Searching crystals that contain zinc for a chosen band gap

Which of 13 crystals that contain zinc has a band gap of 1.0 eV, within 0.1 eV? We calculate the band gap with PBE in GPAW, one candidate at a time. The calculations start from crystal structures that PBEsol has already relaxed. Below we list the mean atomic mass of the candidates, known beforehand.

```
candidate             mean atomic mass (u)
MgZn2Se3 (Imm2)                         65
MgZnSe2 (P3m1)                          62
ZnCdCu2Ag2 (Imm2)                       87
MgZn2SeS2 (P3m1)                        50
LaZn2Pt3 (Cmmm)                        142
ZnGeSnO4 (Imma)                         46
Zn2CdSnO4 (Pm)                          53
Mg3Zn2S5 (Immm)                         36
ZnCd3Se4 (Cm)                           90
MgZnCdHgS4 (P3)                         66
ZnCdSe2 (R-3m)                          84
SrHfZn2Cd2Sb4 (P2/m)                   111
MgZn2Se3 (P3m1)                         65
```

Among crystals that contain zinc, a higher mean atomic mass mostly goes with a smaller band gap, according to earlier results. This guides our next pick.

First we calculate Mg3Zn2S5, which gives a band gap of 1.4 eV. That is too high, so we turn to a crystal with a higher mean atomic mass: Zn2CdSnO4, with 53 u. It gives 0.4 eV. Linear estimate: a mean atomic mass of about 43 u. Among the remaining crystals, ZnGeSnO4 (46 u) comes nearest, and its result is 0.6 eV. After three runs, we stop the search. The rule and the results point to a mean atomic mass between 36 u and 46 u, and no candidate we have not yet tried lies in that window. Mg3Zn2S5 comes closest, with 1.4 eV.